The density of Fe3CoNi2 (C2/m) as a function of biaxial strain in the (001) plane

At which biaxial strain in the (001) plane does the density of Fe3CoNi2 (C2/m) come to 8.280 g/cm³, within 0.009 g/cm³? We answer this with calculations using PBE in the unnamed plane-wave code. Calculations were possible only at 0, +1, +2 and +3 %.

Our first run is at 0 %, and it comes out at 8.399 g/cm³. The value so far is too high. Since stretching a crystal usually lowers its density, the next setting should lie on the side that corrects this, so we try +1 %, which gives 8.331 g/cm³. Going by a straight line through the last two runs, the target lies at about +1.8 %. So the next run is at +2 %, the nearest possible setting, which gives 8.274 g/cm³. That is close enough to the target of 8.280 g/cm³, and the search stops after three runs.